**Search over strain along the line at right angles to a shortest lattice vector under uniaxial stress for the mean nearest-neighbour distance of W2MoSe3S3 (single layer)**

This search looks for the strain along the line at right angles to a shortest lattice vector under uniaxial stress at which the mean nearest-neighbour distance of W2MoSe3S3 (single layer) comes to 2.4414 Å, to within 0.0010 Å. Stillinger-Weber calculations, run in LAMMPS. The available settings are -1.2, 0, +1.2 and +2.4 %, and no others can be run.

The starting run, at -1.2 %, yields 2.4214 Å.

Current result: too low. Because stretching a crystal usually moves its atoms apart, 0 % is the setting to try next. The run gives 2.4286 Å.

Straight-line estimate: +2.1 %. Next run at +2.4 %, the nearest available, returns 2.4419 Å.

This result is close enough to 2.4414 Å, and the search ends.